Matching a given density among crystals of space group Cm

Among 15 crystals of space group Cm, the one with a density of 6.176 g/cm³, within 0.100 g/cm³, is sought. Candidates are calculated one after another with SevenNet-l3i5+D3(BJ), using SevenNet 0.13.0.

The mean atomic mass of each candidate is already known and is listed below.

| candidate | mean atomic mass (u) |
|---|---|
| Mg3Zn2CdTe6 | 90 |
| Bi2Sb2TeSe3S2 | 109 |
| AlGa6InAs6P2 | 67 |
| In2SeS | 85 |
| In6Te2Se3S | 101 |
| AlGaIn2P4 | 56 |
| GaIn5SbAs5 | 95 |
| MgCd3Se2S2 | 73 |
| HfSn2Se4S2 | 88 |
| Zn3CdHg2O6 | 67 |
| Bi2Sb2Te5Se | 138 |
| MgZn3Se4 | 67 |
| HfSn2Se5S | 94 |
| AlGa3As3P | 61 |
| Al3In3Se4S2 | 67 |

For crystals of space group Cm, a higher mean atomic mass has in earlier results usually been accompanied by a higher density. The next candidate was selected accordingly.

In2SeS is calculated first and gives 5.018 g/cm³.

Since the result is too low, Bi2Sb2TeSe3S2 is chosen next for its higher mean atomic mass of 109 u. Its calculated value is 6.638 g/cm³.

A linear estimate from the last two results places the target near a mean atomic mass of 102 u. The closest remaining candidate is In6Te2Se3S (101 u), which gives 6.234 g/cm³.

This crystal is therefore the one sought.